Locating a target refractive index within crystals of space group R-3c

The refractive index of 9 crystals of space group R-3c is computed candidate by candidate at the PBEsol level in VASP until a value of 2.252 within 0.010 is obtained. Below, the candidates are given with the band gap known from earlier calculations.

```
candidate	band gap (eV)
CaCS3	1.3
LaScO3	4.0
LaAlO3	3.9
ScAlO3	4.0
LiTaO3	3.2
SrSnO3	1.9
ScBO3	4.2
LuBO3	5.0
YAlO3	5.0
```

Candidates are selected on the basis that, for crystals of space group R-3c, earlier results mostly link a larger band gap with a lower refractive index.

Calculation of the first candidate, LaAlO3, gives 2.180.

The value falls short of the target, so a candidate with a smaller band gap is chosen. For SrSnO3 (1.9 eV), 2.103 is obtained.

This result for SrSnO3 runs counter to the rule of thumb, so the band gap cannot be the sole determining factor. The search continues with the remaining candidates. A smaller band gap is sought next because the value is too low, and CaCS3, with a band gap of 1.3 eV, gives 2.252.

This result is within the tolerance, so this crystal was identified as the one sought.